Here we search among 16 crystals that contain phosphorus for a crystal with a Debye temperature of 263.3 K, give or take 10.0 K. Each candidate is calculated separately with PET-OMat-S in UPET 0.3.1.

To guide the search, we use the mean atomic mass, which is already known for every candidate and is listed in the following table.

| candidate | structure | mean atomic mass (u) |
|---|---|---|
| Al4SbAsP2 | Amm2 | 45.82 |
| NaAgBi2P4Se12 | P1 | 81.02 |
| In3Sb2P | P3m1 | 103.16 |
| AlB3P4 | Amm2 | 22.91 |
| Al4SbAs2P | Amm2 | 51.31 |
| Al2InP3 | P3m1 | 43.62 |
| Al2TlP3 | I-4m2 | 58.54 |
| AuPO2 | R-3m | 64.99 |
| TaNbMoP3 | P3m1 | 77.12 |
| Al5SbAs3P | R3m | 51.24 |
| Al4AsP3 | Amm2 | 34.47 |
| Al2Ga2AsP3 | Fmm2 | 45.16 |
| In6AsP5 | P3m1 | 76.56 |
| PtP2 | C2/c | 85.68 |
| Al3In5Sb6AsP | Pm | 93.22 |
| In2CdSnAsP3 | Cm | 78.58 |

Earlier work on crystals that contain phosphorus shows a trend that helps here, since a higher mean atomic mass tends to come with a lower Debye temperature. Following this trend, we can pick the next candidate more sensibly. The first candidate is Al4SbAs2P, and the calculation gives a Debye temperature of 363.5 K. To bring the value down toward the target, we pick a crystal with a higher mean atomic mass, namely AuPO2 with 64.99 u. It yields 268.5 K. AuPO2 meets the target with 268.5 K, so the search ends after two runs.